ScN (rock salt): setting the Debye temperature by share of Sc replaced by In

We want to know at what share of Sc replaced by In the Debye temperature of ScN (rock salt) comes to 631 K, give or take 20 K. To find out, we run PBEsol in Quantum ESPRESSO. Calculations are limited to this set: 0, 25, 50, 75 and 100 %.

We start at 75 % and get 544 K. Since the value is too low and one run gives no direction, we try 25 % next, which gives 736 K. The linear estimate from the last two runs is about 52 %. At 50 %, the nearest available setting, we get 622 K. That falls within the tolerance, so the search is finished.